Which biaxial strain in the (0001) plane gives GaSe (R3m) the wanted strain normal to the plane

The goal is the biaxial strain in the (0001) plane at which GaSe (R3m) has a strain normal to the plane of 0.873 %, to within 0.200 %. Runs use PBE+D3(BJ) in VASP 6.6.1. Runs are only possible at the settings -3, -1.5, +1.5 and +3 %.

The search begins at +3 %, with a result of -1.984 %. A crystal that is stretched in a plane usually gets thinner across it. With the value so far too low, the search continues at +1.5 %, which yields -1.010 %.

The last two runs, joined by a straight line, point to about -1.4 %. The closest setting we can use is -1.5 %, giving 0.909 %. With this result inside the tolerance, the search is complete.